The question is which of 8 point defects in crystals that contain selenium has a maximum gap near the Fermi level of 0.52 eV, within 0.02 eV. We calculate the maximum gap near the Fermi level one candidate at a time, with r2SCAN+rVV10 in VASP.

The following table lists the change in volume per atom for each candidate, taken from earlier calculations.

| candidate | crystal structure | defect | change in volume (%) |
|---|---|---|---|
| GeBi4Se7 | P-3m1 | Sn-doped, cell of 36 atoms | -0.7 |
| PbSe | rock salt | S-doped, cell of 32 atoms | -0.6 |
| HfSe2 | CdI2 type | Pb-doped, cell of 27 atoms | 0.3 |
| InSe | R3m | 7.14% Au | -0.4 |
| Ge2SeS | Pmn2_1 | 12.5% Cl | 0.0 |
| W2TeSe3 | P3m1 | 16.7% Sb | -0.3 |
| WMo3Te7Se | P3m1 | 4.76% Sb | -0.5 |
| HgSe | P3_221 | Pb-doped, cell of 24 atoms | 0.5 |

Among point defects in crystals that contain selenium, a larger change in volume per atom has mostly gone with a larger maximum gap near the Fermi level in earlier results. We use this to decide which candidate to try. First we calculate Ge2SeS with 12.5% Cl and obtain 0.95 eV. Since the value is too high, we pick a candidate with a smaller change in volume per atom. That is S-doped PbSe, at -0.6 %, which yields 0.53 eV. This is the crystal we were looking for, and the search ends here.